This entry finds the biaxial strain in the (001) plane at which the volume per atom of HfTaPb2O6 (P4/mmm) reaches 13.651 Å³, within 0.020 Å³. Calculations with PBEsol in VASP supply each value. Only the settings -1, -0.5, 0, +0.5 and +1 % are available for this search.

The search begins at 0 %, which yields 13.552 Å³.

The value so far is too low. Since stretching a crystal usually gives it more volume, the search moves to +1 %, which gives 13.747 Å³.

The last two runs, joined by a straight line, point to about +0.51 %. The search takes +0.5 %, the nearest available, and obtains 13.648 Å³.

The value falls within the tolerance of the target, which ends the search.

The table below lists every run described above, in the order of execution.

```
strain (%)  volume per atom (Å³)
0                         13.552
1                         13.747
0.5                       13.648
```